This record asks which of 12 crystals of space group Fddd has a formation energy of −0.61 eV/atom, to within 0.07 eV/atom. The formation energy is calculated for one candidate at a time with PBE+U in VASP 6.6.1. For each candidate, the volume per atom is already known from earlier calculations and is given here.

| candidate | volume per atom (Å³) |
|---|---|
| Cr2Ag4O5 | 13.78 |
| BaMn2As2O10 | 13.36 |
| Mn2Ag4O5 | 13.59 |
| Mn2CdP2O10 | 11.36 |
| Cr2W2O9 | 13.74 |
| Mn2HgO4 | 12.86 |
| EuIr2B2 | 15.40 |
| Gd2TlSi3 | 22.30 |
| Li3Ni2AuO4 | 11.68 |
| EuNi2Ge4 | 20.43 |
| Cr2HgP2O8 | 12.89 |
| GdOs2B2 | 14.94 |

Earlier work on crystals of space group Fddd suggests that their volumes per atom and formation energies mostly rise together, a larger volume per atom going with a higher formation energy. That guided the selection here.

1. The first candidate is Gd2TlSi3, with a formation energy of −0.31 eV/atom.
2. With the result too high, the next choice is EuIr2B2, which has a smaller volume per atom (15.40 Å³). The calculation gives −0.64 eV/atom.

That matches −0.61 eV/atom closely enough, so the search stops after two runs.